## Screening of crystals of three elements for a target density of states near the Fermi level

A density of states near the Fermi level of 0.43 states/eV per atom, to within 0.01 states/eV per atom, is sought among 9 crystals of three elements. One candidate at a time is calculated with rev-vdW-DF2 in Quantum ESPRESSO.

The mean atomic mass of each candidate is already known and is listed below.

```
candidate        mean atomic mass (u)
ZnTe2C (R3m)                     83.1
ReMoSe4 (Cm)                     99.7
InB3N4 (P-6m2)                   25.4
In2SbCl (P-6m2)                  96.7
GePb3C6 (R3m)                    76.6
HgGeSe (P3m1)                   117.4
In2GeTe4 (R-3m)                 116.1
MoBiI (P-6m2)                   143.9
CuSn3O4 (P4mm)                   60.5
```

For crystals of three elements, a higher density of states near the Fermi level has mostly been found together with a higher mean atomic mass in earlier results, and candidates are chosen on this basis. The search is begun with GePb3C6, for which 0.19 states/eV per atom is obtained. Too low a value calls for a higher mean atomic mass, and ReMoSe4, with 99.7 u, is calculated next, yielding 0.43 states/eV per atom. The target, 0.43 states/eV per atom, is met by this crystal, which is therefore the one sought.